# Finding the share of As replaced by P at which InAs (zinc blende) reaches a given longitudinal speed of sound

Aim: find the share of As replaced by P at which InAs (zinc blende) has a longitudinal speed of sound of 4.0 km/s (tolerance 0.1 km/s). Method: SevenNet-l3i5, run in SevenNet. We are restricted to 0, 25, 50, 75 and 100 %. Any other setting cannot be run.

Run 1, at 0 %, gives 3.8 km/s.

A value below the target at the end of the range leaves only one direction open. The run with 25 % comes next and gives 4.0 km/s.

The run at 25 %, with 4.0 km/s, is close enough to 4.0 km/s. Total: two runs.